Our question is this: which share of Zr replaced by Hf brings the transverse speed of sound of ZrN (rock salt) to 3.5 km/s, to within 0.1 km/s? To find out, we run calculations with PBEsol in Quantum ESPRESSO. Only the settings 0, 25, 50, 75 and 100 % can be used for the runs, so we have to pick from this list.

At 75 %, the first calculation gives 3.7 km/s. The result is too high, but a single run does not show which way to move. A second run at 50 % gives 3.9 km/s.

That moved the value away from the target. So we turn around and try 100 %, which gives 3.5 km/s. So the answer is 100 %, where the value is 3.5 km/s. That took three runs in all.